Search for the share of Cu replaced by Ag that gives Cu2O (Pn-3m) the wanted volume per atom

For Cu2O (Pn-3m), the share of Cu replaced by Ag was sought at which the calculated volume per atom equals 16.45 Å³ within 0.30 Å³. All runs used r2SCAN in the unnamed plane-wave code. At 0, 25, 50, 75 and 100 %, and at no other setting, runs could be performed.

A value of 14.12 Å³ is obtained in the first run, at 25 %. Because the value is too low and one point alone gives no direction, the next run is placed at 50 %. It yields 15.09 Å³. A linear estimate from the last two points puts the target near 85 %, so the next run is at 75 %, the closest available setting. It yields 16.56 Å³. With this value inside the tolerance, the search is complete.